We sought, among 12 crystals that contain aluminium, a crystal with a minimum direct gap of 0.89 eV to within 0.10 eV. Candidates were calculated one after another with WC using Quantum ESPRESSO 7.5. Prior to these calculations, the geometries were relaxed with r2SCAN. For all candidates, the mean atomic mass is known in advance, as listed below.

| candidate | structure | mean atomic mass (u) |
|---|---|---|
| Sc3Al3Ga2As8 | Cmm2 | 59.66 |
| La2Al3BiO9 | P-3m1 | 47.45 |
| AlIn2AsP2 | P3m1 | 65.58 |
| AlAs | zinc blende | 50.95 |
| AlBN2 | R3m | 16.45 |
| TaAl2BiO8 | P2 | 47.66 |
| YAlO3 | cubic perovskite | 32.78 |
| Al2AgAuO4 | P-6m2 | 52.85 |
| La2ScAlSe6 | P4/mmm | 82.36 |
| Sc3AlCd2O8 | R-3m | 36.76 |
| Al3Ga5N8 | P3m1 | 33.85 |
| AlGaInP3 | P3m1 | 50.74 |

Earlier results establish a tendency within crystals that contain aluminium: those with a higher mean atomic mass mostly have a smaller minimum direct gap. The candidates were chosen with this in mind.

The search started with AlBN2, whose minimum direct gap comes out as 3.92 eV. With the value above the target, the search moved to AlIn2AsP2, a crystal with a higher mean atomic mass (65.58 u), which gives 0.82 eV. The result lies within the tolerance, and this crystal is therefore the one sought.